The minimum direct gap of 11 crystals that contain sulfur is calculated one candidate after another with PBE+D3(BJ) in Quantum ESPRESSO, until one is within 0.1 eV of 0.9 eV. Before the calculations, the structures were relaxed using PBEsol.

The table lists the mean atomic mass of the candidates, which is already available.

```
candidate          mean atomic mass (u)
SiS2 (P3_221)                     30.74
Ga2CdS4 (I-4)                     54.30
MgCdS2 (I-42d)                    50.21
Na3SbS3 (R3c)                     40.99
Cd2HgS3 (I-4m2)                   86.93
Zn3Hg2SeS4 (Imm2)                 80.45
Li6HS2I (C2)                      23.37
MgCd3Se2S2 (P3m1)                 72.95
ZnS (P6_3mc)                      48.72
SbS2 (C2/c)                       61.96
Be2CdHgS4 (P3m1)                  57.41
```

Earlier results for crystals that contain sulfur show that those with a higher mean atomic mass mostly have a smaller minimum direct gap. This was used to guide the choice.

For the first candidate, Ga2CdS4, the result is 2.3 eV. The value is above the target, and Zn3Hg2SeS4, with a higher mean atomic mass of 80.45 u, is tried next. It gives 0.5 eV. From the last two results, a linear estimate gives roughly 74.64 u for the mean atomic mass. The candidate left that comes nearest is MgCd3Se2S2 (72.95 u). It gives 0.9 eV. Since the result agrees with 0.9 eV, this crystal is the one that was looked for.